So, for Ti2TaPd3Ge3 (Amm2), we're looking for the share of Ge replaced by Si where the density comes out at 9.632 g/cm³, within 0.060 g/cm³. Each run is an r2SCAN calculation in VASP. Before guessing, remember that the setting can only be 0, 33.3, 66.7 and 100 %, because those are the runs we are able to do.

The first run, at 100 %, gives 8.448 g/cm³.
Because the first run used an extreme setting and undershot, every remaining candidate lies on the same side. Next up is 66.7 %, and it comes out at 8.858 g/cm³.
A linear estimate from the last two runs points to about 4 %. Taking the nearest available setting, 0 %, we get 9.606 g/cm³.
This one meets the target, since 0 % gives 9.606 g/cm³, and we needed three runs to get there.